Screening crystals that contain indium for a target Young's modulus

There are 10 crystals that contain indium. We need one with a Young's modulus of 200 GPa within 5 GPa. Each candidate is run separately with MACE-MPA-0 in MACE 0.3.16. From earlier calculations, the volume per atom of every candidate is known. It is listed below.

| candidate | volume per atom (Å³) |
|---|---|
| Al2In2CdHgO8 (Pm) | 12.82 |
| AlIn2TlSb4 (P-4m2) | 34.90 |
| Sc2AlInS6 (R3) | 20.59 |
| AlGaIn2O4 (P312) | 12.93 |
| Sc3InO6 (Pc) | 11.87 |
| Sc3InFe2S8 (R-3m) | 21.04 |
| Y3Sc2In3O12 (R3) | 13.53 |
| Ga4InSbP4 (R3m) | 23.71 |
| YScIn2O6 (P-3m1) | 13.99 |
| Al3InSb3N (R3m) | 24.76 |

Earlier results on crystals that contain indium are used here. In that group, the Young's modulus is mostly lower where the volume per atom is larger.

The first run is on AlGaIn2O4. It gives 166 GPa. The value falls short. A crystal with a smaller volume per atom should help. Sc3InO6, at 11.87 Å³, gives 202 GPa. This crystal fits the target 200 GPa. The search ends here, after two runs.